## Finding the biaxial strain in the (001) plane at which PbTiO3 (P4mm) reaches a given minimum direct gap

The task is to find the biaxial strain in the (001) plane for which the minimum direct gap of PbTiO3 (P4mm) equals 2.88 eV, allowing 0.01 eV. Runs are done with PBEsol in Quantum ESPRESSO. Structures were relaxed beforehand with PBE. Only -1, -0.5, 0, +0.5 and +1 % can be run, and nothing else is available.

First run at +0.5 %: 2.84 eV. Since the value is too low and one run cannot show the trend, a run at +1 % follows. It gives 2.88 eV. That meets the target of 2.88 eV within tolerance. No further runs needed.